The mean nearest-neighbour distance of Al2GaP2N (P3m1) is to be brought to 2.152 Å, within 0.001 Å, by choosing the biaxial strain in the (0001) plane. Calculations use PBEsol in Quantum ESPRESSO. Only the settings -2.25, -1.5, -0.75 and 0 % are available for calculation.

At −0.75 %, the first run yields 2.146 Å.

The search has so far given a value that is too low. We used the fact that stretching a crystal usually moves its atoms apart to choose the next setting. That setting is 0 %. The result is 2.152 Å. The target is met within the tolerance. The search ends with this run.